**Which biaxial strain in the (0001) plane brings the volume per atom of NbWSe2S2 (P-6m2) to its target value**

For NbWSe2S2 (P-6m2) we set out to find the biaxial strain in the (0001) plane at which its volume per atom reaches 19.84 Å³, within 0.05 Å³, by calculation with PBE+D3(BJ) in VASP 6.6.1. Only the settings -1, 0, +1 and +2 % were available for runs, and no values between them have been computed.

At 0 %, the first calculation returned 19.18 Å³.

Since stretching a crystal usually gives it more volume, and the value found so far was too low, the search shifted to +1 %, where the result was 19.50 Å³.

A linear estimate from the latest two points places the target at roughly +2.1 %, and the run at the nearest setting, +2 %, returned 19.81 Å³.

The result matches the target of 19.84 Å³ within the tolerance, and with three runs made the search was finished.

The table below lists all runs described so far, in the order in which they were made.

| strain (%) | volume per atom (Å³) |
|---|---|
| 0 | 19.18 |
| 1 | 19.50 |
| 2 | 19.81 |